At which strain along [010] under uniaxial stress the volume per atom of FeCo (C2/m) comes to 11.517 Å³, within 0.006 Å³, is settled here by calculations with SevenNet-0 in SevenNet 0.13.0. Only the settings 0, +1.5, +3 and +4.5 % were available for the runs.

First, 0 % is tried, giving 11.458 Å³. It is known that stretching a crystal usually gives it more volume. With the present value too low, the next run therefore uses +3 %, which yields 11.521 Å³. With this value inside the tolerance, the search is complete after two runs.